Finding the share of Si replaced by Sn that gives SiGe (zinc blende) a chosen volume per atom

We want to find the share of Si replaced by Sn at which SiGe (zinc blende) has a volume per atom of 27.786 Å³, with a tolerance of 0.400 Å³. To do this, we run PBE calculations in Quantum ESPRESSO at several settings. Only a fixed set of settings is available for the runs, namely 0, 25, 50, 75 and 100 %.

The first run, at 100 %, gives 30.083 Å³.

With the starting setting at one extreme and its result too high, the remaining options all lay in one direction. Following that direction, 75 % was run next and gave 27.814 Å³.

This meets the target within the tolerance, and the search stops here. All together, two runs were made.